For SiGeN2O (Cm), the aim is to locate the biaxial strain in the (001) plane at which the density equals 3.77 g/cm³ within 0.01 g/cm³. The runs below were done with AM05 in VASP. For this question the available runs cover -3.6, -2.4, -1.2 and 0 % only.

The first run, at 0 %, gives 3.70 g/cm³.

Given that stretching a crystal usually lowers its density, a result that is too low calls for a move toward −1.2 %. The run there gives 3.77 g/cm³. The result lies within the allowed deviation from the target, so the search ends after two runs.